The task was to find a crystal with a volume per atom of 16.45 Å³, within 0.30 Å³, among 11 crystals that contain oxygen. Calculations used HSE06+D3(BJ) in the unnamed plane-wave code, one crystal after another.

The mean atomic mass was already known for every candidate. It is listed below.

\begin{tabular}{lrr}
\hline
candidate & structure & mean atomic mass (u) \\
\hline
In2O3 & Cmc2\_1 & 55.53 \\
CdO & rock salt & 64.20 \\
NiO2 & CdI2 type & 30.23 \\
PH13C16O2 & P-1 & 8.38 \\
V2O5 & P-1 & 25.98 \\
H3C4O & P2\_1/c & 8.38 \\
HgO & P3\_221 & 108.29 \\
NbO2 & R3m & 41.63 \\
SnO2 & CdI2 type & 50.24 \\
HfO2 & CdI2 type & 70.16 \\
CSO & R3m & 20.02 \\
\hline
\end{tabular}

Earlier results for crystals that contain oxygen showed a pattern. Those with a higher mean atomic mass mostly had a larger volume per atom. This guided the choice. The search began with HfO2, which gave 13.57 Å³. The result was below the target. We chose HgO, whose mean atomic mass was higher at 108.29 u. It gave 16.32 Å³. That result lay within the tolerance. This was the crystal looked for, found after two runs.